**Searching crystals of space group R-3m for a wanted longitudinal speed of sound**

I am searching 11 crystals of space group R-3m for a longitudinal speed of sound of 3.9 km/s, within 0.2 km/s, calculating one candidate at a time with SevenNet-l3i5 in SevenNet. The volume per atom for every candidate is known from previous runs. Here they are:

```
candidate     volume per atom (Å³)
MgZnO2                         9.9
Sc3AlCd2O8                    12.7
CuIr                          13.6
Mg2Sc3AlO8                    11.6
FeCoSi4                       12.9
Zr4SiO10                      10.7
NaAlO2                         9.8
Ba3Zr2Nb2O12                  15.1
LiMg2Au                       18.7
Hf2Cr3CN4                     10.2
Gd2SeS                        23.5
```

Among crystals of space group R-3m, a larger volume per atom has mostly gone with a lower longitudinal speed of sound in earlier results, so I let that guide the choice. First run: Hf2Cr3CN4, with a longitudinal speed of sound of 6.6 km/s. That is too high, so next is a crystal with a larger volume per atom: Ba3Zr2Nb2O12, at 15.1 Å³. It gives 7.1 km/s. Against the rule of thumb, Ba3Zr2Nb2O12 took the result further from the target, which shows the volume per atom is not all that matters. To bring the value down I chose Gd2SeS, whose volume per atom of 23.5 Å³ is larger. Its result is 3.9 km/s. Good enough: this crystal meets the target, and it took three runs.